**Finding the thickness of a film with (11-20) faces that gives MgHgTeSe (R3m) a target electron affinity**

This workflow looks for the thickness of a film with (11-20) faces that brings the electron affinity of MgHgTeSe (R3m) to 3.760 eV, with a tolerance of 0.020 eV. The calculations use PBE+D3(BJ) in SIESTA 5.4.2. Before these calculations, the structures had been relaxed with a different method, PBE. The set of settings for which runs can be carried out is fixed to 6.7, 9, 11.2 and 13.5 Å.

The search starts at 11.2 Å, where the result is 3.838 eV.

This is above the target, and a single run does not show which way to move, so a second run is made at 9 Å. It gives 3.766 eV.

This result is within the tolerance, so the search ends here.